Crystals of three elements and their maximum zone-centre phonon frequencies without LO shift: finding a match

We're looking among 16 crystals of three elements for one with a maximum zone-centre phonon frequency without LO shift of 460.13 cm⁻¹, give or take 40.00 cm⁻¹. Each candidate is calculated with PBEsol in Quantum ESPRESSO 7.5, one after the other. Each candidate's bulk modulus is already known from earlier calculations, and the table shows them.

| candidate | structure | bulk modulus (GPa) |
|---|---|---|
| ScInS2 | R-3m | 55 |
| LiGaSe2 | I-42d | 39 |
| LiBC | P6_3/mmc | 156 |
| GaInS2 | Pmn2_1 | 36 |
| HfSiSe | P4/nmm | 123 |
| CaCuSe2 | P4/mmm | 58 |
| Zr2TaSi2 | P4/mbm | 169 |
| RbPbBr3 | cubic perovskite | 21 |
| HfPN3 | Amm2 | 176 |
| KLaTe2 | R-3m | 27 |
| Ag2SiF6 | Fm-3m | 43 |
| LiAlO2 | I4_1/amd | 161 |
| ZrNi2Si2 | I4/mmm | 186 |
| CdPtF6 | R-3 | 30 |
| Mg3HgF8 | C2/m | 86 |
| AlBP2 | P3m1 | 108 |

Earlier results for crystals of three elements show that those with a higher bulk modulus mostly have a higher maximum zone-centre phonon frequency without LO shift. That gives us a way to choose the next candidate.

First we calculate RbPbBr3. The result is 105.94 cm⁻¹. The value is below the target, so we move to Mg3HgF8, with its higher bulk modulus of 86 GPa. It gives 494.31 cm⁻¹. Since the result is within the tolerance of the target value, this is the crystal we wanted.